## Search among crystals of space group P4/mmm for a target band gap

Among 12 crystals of space group P4/mmm, a band gap of 4.481 eV (tolerance 0.200 eV) is sought. Each candidate is calculated in turn with HSE06@PBE using GPAW. All calculations start from structures previously relaxed with PBEsol. Known values of mean atomic mass for the candidates:

| candidate | mean atomic mass (u) |
|---|---|
| LuBi2IO4 | 98 |
| RbKCd2F6 | 46 |
| CsRbPb2Cl6 | 85 |
| K2CaZnF6 | 30 |
| LuBi2BrO4 | 92 |
| LuBi2ClO4 | 87 |
| CsRbSn2I6 | 122 |
| Li2SnPbI6 | 110 |
| KN3 | 20 |
| Ba2LiGaO4 | 52 |
| Mg2SO | 24 |
| MgZrAl2O6 | 27 |

Trend from earlier results, limited to crystals of space group P4/mmm: higher mean atomic mass, mostly smaller band gap. Candidates are picked accordingly.

The search starts with LuBi2IO4, which gives 2.377 eV.

Too low. The next choice is Ba2LiGaO4, whose mean atomic mass is lower at 52 u. It yields 3.139 eV.

The result falls short of the target. Next is a crystal with a lower mean atomic mass, Mg2SO (24 u), which gives 4.621 eV.

It matches the target of 4.481 eV. Search complete after three runs.